## Finding the biaxial strain in the (001) plane that gives Ti2N (I4_1/amd) a chosen density

The goal is the biaxial strain in the (001) plane at which Ti2N (I4_1/amd) has a density of 5.26 g/cm³, to within 0.02 g/cm³. Each run uses LDA in CP2K 2026.2. The available settings are -3, -1.5, 0, +1.5 and +3 %. No others can be computed.

The first run, at −1.5 %, gives 5.15 g/cm³. So far the result is too low. We know that stretching a crystal usually lowers its density. That points to −3 %, which gives 5.26 g/cm³. That is within the tolerance, so no further run is needed. Total: two runs.